## Finding the strain along [110] under uniaxial stress that gives SnSO (P2_13) a set volume per atom

We want the strain along [110] under uniaxial stress at which the volume per atom of SnSO (P2_13) reaches 16.435 Å³, within 0.005 Å³. PET-OMat-S calculations in UPET answer this. We restrict the search to the settings we can compute, which are 0, +1, +2 and +3 %.

At 0 % the calculation gives 16.333 Å³. Our current result is too low. Because stretching a crystal usually gives it more volume, we choose +1 % next. That run gives 16.361 Å³. Fit a straight line to the last two points. It predicts the target at about +3.6 %. At +3 %, the nearest setting, we obtain 16.437 Å³. The result is within the tolerance, so no further run is needed.